The task is to find the number of layers at which the minimum direct gap of PbSe (Cmcm) reaches 0.960 eV, within 0.020 eV. Calculations with rev-vdW-DF2 in VASP answer it. The search is limited to 1, 2, 3 and 4 layers. Runs cannot be made at any other setting.

First run: at 4 layers, the value is 0.907 eV.
The first run used the setting at one end of the range. Its value was too low. Only settings on one side remain. The next run uses 2 layers. It gives 1.077 eV.
Between 2 layers and 4 layers, the value passes the target. The run at 3 layers splits that range. It yields 0.962 eV.
The result meets the target of 0.960 eV within the tolerance. The search stops after three runs.

This table repeats each run described above. The rows keep the original order.

<table>
<tr><th>layers</th><th>minimum direct gap (eV)</th></tr>
<tr><td>4</td><td>0.907</td></tr>
<tr><td>2</td><td>1.077</td></tr>
<tr><td>3</td><td>0.962</td></tr>
</table>